### Selecting from crystals that contain zinc by minimum direct gap

One candidate at a time, the minimum direct gap is calculated with HSE06 in the unnamed code until one of 11 crystals that contain zinc gives 3.45 eV within 0.10 eV. The structures used here were first relaxed with r2SCAN. Candidates with their known mean atomic mass:

```
candidate,mean atomic mass (u)
Zn3BeTe4 (P-43m),89.44
ZnS (P6_3mc),48.72
MgZn2O3 (P3m1),33.84
ZnTe (wurtzite),96.49
ZnSnN2 (I-42d),53.03
ScZnGaO4 (R3m),34.87
Zn3HgS4 (P3m1),65.62
ZnSnP2 (I-42d),61.51
ZnSnSb2 (I-42d),106.90
ZnSnAs2 (I-42d),83.48
ZnS (R3m),48.72
```

Guide for the search: in crystals that contain zinc, earlier results pair a higher mean atomic mass mostly with a smaller minimum direct gap. First candidate: ScZnGaO4, with a minimum direct gap of 4.21 eV. Since the value is above the target, ZnS (P6_3mc) follows, with its higher mean atomic mass of 48.72 u. It gives 3.42 eV. This crystal meets the target within tolerance, found after two runs. End of search.